The strain along [001] under uniaxial stress is sought at which YScAlInN4 (Cm) has a transverse strain of 0.56 % (tolerance 0.05 %). Runs are done with r2SCAN in VASP. No settings other than -2.4, -1.2, +1.2 and +2.4 % can be run.

At +1.2 %, the first calculation yields −0.26 %.

The result so far is too low, and a crystal that is stretched in one direction usually shrinks across it. On that basis the search continues with −2.4 %, which returns 0.53 %. That meets the target of 0.56 % within the set tolerance, so no further runs are needed.